Searching crystals that contain silicon for a target mean nearest-neighbour distance

Among 13 crystals that contain silicon, the question is which has a mean nearest-neighbour distance of 1.7662 Å, within 0.0400 Å. To answer it, candidates are calculated in turn with MACE-MPA-0 in MACE.

The following table gives the known mean atomic mass of every candidate.

| candidate | mean atomic mass (u) |
|---|---|
| Lu2Al2SiGe (Imm2) | 84 |
| ScTaSi2O8 (I-4m2) | 34 |
| NiSiC (half-Heusler) | 33 |
| SiGe2SnO8 (P2/m) | 35 |
| NbSi (Cmmm) | 60 |
| PdPt3Si4 (Amm2) | 100 |
| Hf3Co3Si2Ge (P-6) | 93 |
| PtSiGe (P4/mmm) | 99 |
| Al2Si2O7 (C2/c) | 20 |
| Ti4Si3Ge (Fmmm) | 44 |
| TiNi3Si3Ge (Pm) | 48 |
| SmAuSi (P4/nmm) | 125 |
| PdPtSiGe (Cm) | 101 |

To choose among the candidates, we use what earlier results for crystals that contain silicon show: a higher mean atomic mass mostly comes with a larger mean nearest-neighbour distance.

For Lu2Al2SiGe, the first candidate, the calculated mean nearest-neighbour distance is 2.6114 Å. That is too high, so the next candidate has a lower mean atomic mass: Al2Si2O7, with 20 u. It gives 1.6575 Å. The last two points, on a straight line, reach the target at a mean atomic mass near 27 u. The nearest candidate still untried is NiSiC (33 u), which gives 2.1647 Å. The search stops here without a result. Applied to the results so far, the rule used in this search narrows the mean atomic mass of the wanted crystal to the interval from 20 u to 33 u. No untried candidate lies in that interval. The closest computed value is 1.6575 Å, which is that of Al2Si2O7.